For SrZnCdAs2 (P3m1), the biaxial strain in the (0001) plane giving a maximum zone-centre phonon frequency without LO shift of 190.90 cm⁻¹ within 0.70 cm⁻¹ is sought by calculation (PBEsol, the unnamed code). The calculations can be done at 0, +1, +2 and +3 % and at no other settings.

Run 1, at +3 %, gives 176.10 cm⁻¹. The starting setting was the end of the available range, and its value was too low. The search can move in one direction only. Next: +2 %, giving 179.96 cm⁻¹. A linear estimate gives about -0.8 %. Run at 0 %, nearest possible: 190.90 cm⁻¹. That meets the target 190.90 cm⁻¹ within tolerance. Search stopped after three runs.